The aim is to find, among 12 crystals that contain zirconium, one whose density comes to 5.65 g/cm³, within 0.10 g/cm³. I ran PBEsol in Quantum ESPRESSO 7.5 for one candidate at a time.

I already had the mean atomic mass of each candidate. The list follows.

| candidate | structure | mean atomic mass (u) |
|---|---|---|
| ZrAlTlAs2 | P-4m2 | 94 |
| ZrTi3N4 | Pm-3m | 36 |
| ZrSi2GeO8 | P3m1 | 29 |
| ZrTiV2Si4 | Pmmm | 44 |
| ZrHf2GeO8 | I-42m | 54 |
| ZrNbN2 | C2/m | 53 |
| CaZrCu2S4 | Pc | 48 |
| ZrGe2SnO6 | P4/mmm | 45 |
| ZrGe | rock salt | 82 |
| Zr8N5 | P-4m2 | 62 |
| ZrTi3O8 | Pmmm | 30 |
| Zr4HfV2N7 | Cm | 53 |

Among crystals that contain zirconium, the earlier calculations mostly pair a higher mean atomic mass with a higher density. I applied this rule only to crystals that contain zirconium when choosing the next candidate. I calculated ZrTi3O8 first. The result was 4.58 g/cm³. The result was below the target, so the next run was ZrTiV2Si4, with its higher mean atomic mass of 44 u. It gave 5.18 g/cm³. Following a straight line through the last two results leads to a mean atomic mass of about 55 u. I ran ZrHf2GeO8, the nearest remaining candidate at 54 u, and obtained 8.37 g/cm³. The last two results place the target at a mean atomic mass of about 45 u on a straight line. Nearest among the remaining crystals is ZrGe2SnO6 (45 u), which gave 5.64 g/cm³. With this result within the tolerance, the search is over after four runs, and this is the crystal I was after.